Which of 12 crystals that contain calcium has a density of 1.1 g/cm³, within 0.2 g/cm³, is examined here with PET-OMAD-S in UPET, the density being calculated for one candidate at a time. For all candidates the mean atomic mass is available beforehand, as given below.

```
candidate   structure  mean atomic mass (u)
BaCaZr2O6        Amm2                 45.59
Ca2TiSiO6       Fm-3m                 25.21
Ca2SeS          P-6m2                 47.80
SrCa2SbN       P4/mmm                 60.71
Ca3Hg3As2P      P-62m                100.31
Ca2TiNbSe6      P-3m1                 69.48
CaMg2          I4/mmm                 29.56
CaSiAs2         I-42d                 54.50
CaPbS2         P4/mmm                 77.85
CaLi2          I4/mmm                 17.99
CaCd3O4         Pm-3m                 55.16
Ca3BiAs         Pm-3m                 80.83
```

Among crystals that contain calcium, a higher mean atomic mass has been found in earlier results to go mostly with a higher density, and the selection was guided accordingly.

The first crystal examined is CaMg2, and its density is 1.8 g/cm³. This result is too high, so a crystal with a lower mean atomic mass is taken next: CaLi2, with a mean atomic mass of 17.99 u. It gives 1.1 g/cm³. This crystal meets the target within the tolerance and is thus the one being looked for.